## The biaxial strain in the (0001) plane required for a target volume per atom in Ga4TeSeS2 (P3m1)

We sought the biaxial strain in the (0001) plane at which the volume per atom of Ga4TeSeS2 (P3m1) reaches 24.031 Å³ within 0.040 Å³, using PBE+D3(BJ) calculations in GPAW. Calculations are available only at the following settings: -0.8, 0, +0.8 and +1.6 %.

The first run, at 0 %, gives 24.310 Å³.

Because stretching a crystal usually gives it more volume, a value that is too high indicates on which side the target lies. The next run was therefore made at -0.8 % and yielded 24.045 Å³.

The tolerance is thus satisfied, and the search terminates after two runs.